We want to find the pressure at which Nb3CrMoN5 (P3m1) has a lattice parameter c of 13.906 Å, give or take 0.006 Å. To find it, we run PET-MAD-S 1.6 in UPET. Runs exist for 0, 3, 6 and 9 GPa. Those are the only settings we can pick from.

Our first setting is 0 GPa, and it gives 14.033 Å.

The value so far is too high. We know that pressure usually shortens the lattice parameters, so the next setting should lie on the side that corrects this. That points to 3 GPa, which gives 13.990 Å.

Using a straight line through the two latest runs, we'd expect the target at about 8.9 GPa. We run the nearest setting, 9 GPa, and get 13.906 Å.

This is close enough to the target of 13.906 Å, and we can stop.